Finding the share of S replaced by Se at which LaS (rock salt) reaches a target mean nearest-neighbour distance

Target: a mean nearest-neighbour distance of 2.9783 Å ± 0.0060 Å for LaS (rock salt). Runs with PBE in VASP 6.6.1 vary the share of S replaced by Se until the target is met. Runs are possible only at 0, 33.3, 66.7 and 100 %.

A run at 33.3 % opens the search with 2.9410 Å. That is too low. One run does not show which way to go, so a second run follows at 66.7 %. It gives 2.9758 Å. That is within the tolerance. The search ends after two runs.